Which of the crystals of space group Cm has the band gap we want

Here there are 13 crystals of space group Cm, and the goal is the one whose band gap comes to 2.09 eV, within 0.10 eV. Each candidate is calculated separately with PBEsol, using ABINIT 10.8.3.

Earlier calculations provide the mean nearest-neighbour distance for all of the candidates, collected in this table:

| candidate | mean nearest-neighbour distance (Å) |
|---|---|
| Al2GaSbP2 | 2.4081 |
| Cs3RbSe6 | 2.8400 |
| Al2GaAs2P | 2.3961 |
| Al3GaInAs5 | 2.4688 |
| Li3Al2GaO6 | 1.7813 |
| Al3Ga3SbAs3P2 | 2.4181 |
| Al3Ga2InN6 | 1.9199 |
| Li3AlGa2O6 | 1.7947 |
| Ti4Nb4C5 | 2.1234 |
| CsRb3Se6 | 2.8198 |
| Al2GaPN2 | 1.9830 |
| Y2VAlO7 | 1.8214 |
| KPH2SeO3 | 1.5319 |

What guides the choice is a trend in earlier results for crystals of space group Cm: where the mean nearest-neighbour distance is larger, the band gap is mostly smaller.

We start with Ti4Nb4C5, and its band gap comes out as 0.00 eV. The value is too low. The next choice is therefore KPH2SeO3, which has a smaller mean nearest-neighbour distance of 1.5319 Å, and its result is 3.87 eV. The linear estimate from the last two results is a mean nearest-neighbour distance of about 1.8040 Å. Of those left, Li3AlGa2O6 is nearest, with 1.7947 Å, and it comes out at 1.20 eV. A straight line through the last two results puts the target at a mean nearest-neighbour distance of about 1.7071 Å. Among the candidates left, Li3Al2GaO6 comes nearest with 1.7813 Å, and it gives 1.52 eV. If you put the results up on the board next to the rule that guided the search, they say the mean nearest-neighbour distance of the crystal we are looking for ought to lie between 1.5319 Å and 1.7813 Å. When we check the candidates we have not tried yet, though, none of them lands in that range. The nearest result was 1.52 eV, which came from Li3Al2GaO6.